At which pressure does the density of Pt3Ge (C2/m) reach 18.54 g/cm³, within 0.04 g/cm³? Calculations with PBEsol in Quantum ESPRESSO 7.5 answer this. Runs can only be done at 0, 3, 6 and 12 GPa. Nothing in between is available.

Starting at 0 GPa, the calculation returns 18.19 g/cm³. The value so far is too low. Since pressure raises the density, the next run moves to 6 GPa, which gives 18.64 g/cm³.

The runs at 0 GPa and 6 GPa fall on either side of the target. A run at 3 GPa, between the two, yields 18.42 g/cm³. Neither 3 GPa nor 6 GPa, adjacent among the available settings, gives a result within the tolerance, although their results enclose 18.54 g/cm³. The closer of the two is 6 GPa with 18.64 g/cm³. A linear estimate places the crossing at about 4.6 GPa.